### Which pressure brings Al3B5N8 (Pmm2) to the target band gap?

This part looks for the pressure that gives Al3B5N8 (Pmm2) a band gap of 2.86 eV, within 0.03 eV. All runs use r2SCAN+rVV10 in VASP. Before these calculations, all structures were relaxed with rev-vdW-DF2. The workflow supports runs at 0, 2, 4 and 8 GPa and at no other settings.

Our first run is at 0 GPa and gives 3.25 eV. A first run at the outermost setting gave a value that was too high. The only way to go from there is toward the other end, so we tried 2 GPa next and got 3.03 eV.

From a straight line through the two latest points, the target should lie near 3.5 GPa. At 4 GPa, the nearest available setting, we get 2.88 eV. That is within the tolerance, so the search stops here.